### Finding the pressure that gives a target mean nearest-neighbour distance for ZnSe2C2 (Pc)

For ZnSe2C2 (Pc), I searched for the pressure that gives a mean nearest-neighbour distance of 1.799 Å within 0.001 Å, using PBEsol in GPAW 26.7.0. Only 0, 2, 4, 6 and 8 GPa can be run, and nothing in between.

I began at 0 GPa and got 1.814 Å. The last value is too high, and pressure usually brings the atoms closer together. The next setting is therefore 2 GPa, with a result of 1.809 Å. A straight-line estimate through the last two runs gives about 6.0 GPa. Running the nearest setting, 6 GPa, yields 1.799 Å. That is close enough to 1.799 Å to be within the tolerance, so no further runs are needed.